Search for the pressure that brings the mean nearest-neighbour distance of HfSnO4 (R-3m) to 2.1832 Å, within 0.0010 Å. The values are calculated with vdW-DF-cx in SIESTA 5.4.2. Runs can be made only at 0, 2.5, 5 and 7.5 GPa. Settings in between cannot be run.

The search begins at 0 GPa, with a result of 2.1934 Å.

Because pressure usually brings the atoms closer together and the current value is too high, the next setting to try is 5 GPa. This yields 2.1800 Å.

The results at 0 GPa and 5 GPa bracket the target. So 2.5 GPa is next. Result: 2.1866 Å.

The search ends without a match. The target 2.1832 Å falls between the results for 2.5 GPa and 5 GPa, two neighbouring settings. Neither lies within the tolerance. 5 GPa comes closest, at 2.1800 Å. Linear interpolation puts the target near 3.8 GPa.